# Finding the strain along [010] under uniaxial stress that gives TiIr2RuO8 (Cmm2) a chosen transverse strain

This protocol describes a search for the strain along [010] under uniaxial stress at which the transverse strain of TiIr2RuO8 (Cmm2) equals -0.236 % within 0.030 %. All runs use PBE in VASP. The runs can only be carried out at the following settings: -1.6, -0.8, +0.8 and +1.6 %.

We begin with -0.8 %, which yields 0.152 %. Known from physics: a crystal that is stretched in one direction usually shrinks across it. With the current value too high, the search moves to +0.8 % and obtains -0.147 %. A straight line through the last two runs reaches the target at about +1.28 %. The nearest available setting is +1.6 %, which gives -0.289 %. No available setting meets the tolerance. The target of -0.236 % falls between the results for the neighbouring settings +0.8 % and +1.6 %, yet both miss it by too much. Closest is +1.6 %, which gave -0.289 %. Interpolating linearly between the two results, the target would be reached at about +1.30 %.